We set out to find which strain along [100] under uniaxial stress gives MnS (Cmc2_1) a volume per atom of 19.29 Å³, within 0.01 Å³, by calculating with PBEsol in GPAW 26.7.0. The choice is limited, as the calculations can be carried out only at -1.5, -0.75, 0, +0.75 and +1.5 %.

A first calculation at +1.5 % comes out at 19.46 Å³. So far the value is too high. Since stretching a crystal usually gives it more volume, the next setting to try is +0.75 %, which gives 19.43 Å³. We are heading the right way but have not gone far enough, so 0 % comes next. It gives 19.38 Å³. A linear estimate from the last two runs points to roughly -1.35 %, so the next run is at -1.5 %, the nearest available, giving 19.29 Å³. Close enough to the target of 19.29 Å³, that result ends the search.